Using r2SCAN in VASP 6.6.1, we search for the strain along [1-100] under uniaxial stress that gives TaNbMo3 (R3m) a density of 11.164 g/cm³, within a tolerance of 0.006 g/cm³. Calculations can be done at 0, +1.2, +2.4 and +3.6 % and at no other settings.

Our first calculation is at 0 %, and it gives 11.284 g/cm³.

We are too high at the moment. Recall that stretching a crystal usually lowers its density. Following that, we try +2.4 % next, which gives 11.202 g/cm³.

A linear estimate from the last two points puts the target near +3.5 %, so we run at +3.6 %, the closest setting, and get 11.165 g/cm³.

This is within the tolerance, and no further runs are needed.